Search over share of Ta replaced by Nb for the lattice parameter a of Ta2O5 (Pbam)

Which share of Ta replaced by Nb brings the lattice parameter a of Ta2O5 (Pbam) to 5.7785 Å, within 0.0020 Å? PBE calculations in the unnamed code are made at several settings to find out. Runs are available only at 0, 25, 50, 75 and 100 %.

The run at 75 % comes first and gives 5.7497 Å.
Too low, but the direction is not yet known, so the next run is at 100 %. It gives 5.7403 Å.
Because the last change moved away from the target, the next run goes to 50 % and yields 5.7620 Å.
Continuing in the same direction, the next run at 25 % gives 5.7728 Å.
The direction was correct, the step too short. A run at 0 % gives 5.7829 Å.
The search ends without a match. The target of 5.7785 Å lies between the results for 0 % and 25 %, which are adjacent settings. Neither is within the tolerance. The nearer one is 0 %, with 5.7829 Å, and linear interpolation puts the target at about 11 %.

The complete sequence of runs is given in the following table.

```
share replaced (%),a (Å)
75,5.7497
100,5.7403
50,5.7620
25,5.7728
0,5.7829
```